## Share of As replaced by Sb required for a given lattice parameter b in GaIn3As3P (Pmm2)

At which share of As replaced by Sb does the lattice parameter b of GaIn3As3P (Pmm2) reach 8.59 Å, within 0.02 Å? This is determined by calculations with r2SCAN in VASP 6.6.1. The available settings are limited to 0, 33.3, 66.7 and 100 %.

The first run is made at 0 %. Result: 8.41 Å. Since the first run, at the outermost setting, came out too low, the search is confined to the settings on one side of it. The next run, at 66.7 %, gave 8.76 Å.

By a straight line through the two latest results, the target lies at about 34 %. The run at 33.3 %, nearest to it, gives 8.59 Å. This falls within the tolerance, so no further settings were tried.